The question was which of 11 sheets that contain indium has a band gap of 1.076 eV, within 0.050 eV. We calculated the band gap for one candidate at a time with PBE+D3(BJ) in the unnamed plane-wave code. Earlier calculations had given the mean nearest-neighbour distance for every candidate, as shown in the following table.

```
candidate	form	mean nearest-neighbour distance (Å)
InSe	turned 180°, Se over In	2.661
ScInTe3	single layer	2.881
In2Te3	parallel, Te over In	2.935
InBi4SbTe9	2 layers	3.038
GaInSeS	3 layers	2.507
GaInTeS	parallel, S over Ga	2.600
InS	5 layers	2.559
Ga3InSe4	3 layers	2.490
InBiTe3	single layer	2.986
GaIn3Se4	single layer	2.588
In4TeSe2S	2 layers	2.644
```

Earlier results had shown that, for sheets that contain indium, the mean nearest-neighbour distance and band gap mostly move in opposite directions, a larger mean nearest-neighbour distance going with a smaller band gap. This informed the choice.

For GaIn3Se4, the first candidate, the result was 1.594 eV.

Since the result was too high, we chose ScInTe3, with a larger mean nearest-neighbour distance (2.881 Å). Its result was 0.170 eV.

A linear estimate gave about 2.695 Å for the mean nearest-neighbour distance. The closest candidate left was InSe, with 2.661 Å, and it came out at 1.074 eV.

So this was the crystal in question, found after three runs.